At which biaxial strain in the (001) plane does the minimum direct gap of GePbSeS (Pm) reach 0.832 eV, within 0.010 eV? Calculations with rev-vdW-DF2 in Quantum ESPRESSO answer this. Runs can only be done at -2.4, -1.2, 0, +1.2 and +2.4 %. Nothing in between is available.

We start at 0 % and obtain 0.695 eV. Too low so far, and one run alone gives no direction. At +1.2 %, the second run yields 0.760 eV.

A straight line through the two latest runs crosses the target at about +2.5 %. The run at +2.4 %, nearest to this, gives 0.829 eV. The target of 0.832 eV is met within the tolerance, and the search finishes after three runs.